Matching a target minimum direct gap within a set of sheets that contain tungsten

The question is which of 8 sheets that contain tungsten reaches a minimum direct gap of 1.641 eV within 0.030 eV. Calculations with r2SCAN in the unnamed plane-wave code address one candidate at a time. Earlier calculations give the following values of mean nearest-neighbour distance for the candidates.

<table>
<tr><th>candidate</th><th>mean nearest-neighbour distance (Å)</th></tr>
<tr><td>WMoTe3S</td><td>2.56</td></tr>
<tr><td>WO2</td><td>2.04</td></tr>
<tr><td>WSeS</td><td>2.45</td></tr>
<tr><td>WMoSe4</td><td>2.54</td></tr>
<tr><td>W4S3O5</td><td>2.11</td></tr>
<tr><td>WTe2</td><td>2.73</td></tr>
<tr><td>WS2</td><td>2.41</td></tr>
<tr><td>WSe2</td><td>2.53</td></tr>
</table>

Earlier results for sheets that contain tungsten show that those with a larger mean nearest-neighbour distance mostly have a smaller minimum direct gap. This guides the choice of candidates.

Candidate 1, WMoSe4: minimum direct gap 1.561 eV. Below target. WSeS, whose mean nearest-neighbour distance is smaller at 2.45 Å, gives 1.798 eV. Linear estimate: target at mean nearest-neighbour distance ≈ 2.51 Å. The closest remaining candidate, WSe2 at 2.53 Å, gives 1.643 eV. This crystal is the one sought. Search complete.